For CdSe (wurtzite), I want the thickness of a film with (10-10) faces that puts the minimum direct gap at 1.94 eV, within 0.03 eV. The runs use HSE06 in VASP. The crystal structures had been relaxed with PBEsol before these calculations. Runs were possible only at 3.7, 7.5, 11.2 and 14.9 Å, so the answer is limited to these settings.

Starting at 3.7 Å, I get 2.64 eV. At the extreme setting used first, the computed value is too high. The remaining settings lie on a single side, and 11.2 Å is taken next. It gives 2.07 eV.

I move further in the same direction to 14.9 Å, since the last step was not enough. This gives 1.96 eV. This falls within the tolerance, so I ended the search.

For reference, here are all of these runs in the order in which I carried them out.

```
thickness (Å)  minimum direct gap (eV)
3.7                               2.64
11.2                              2.07
14.9                              1.96
```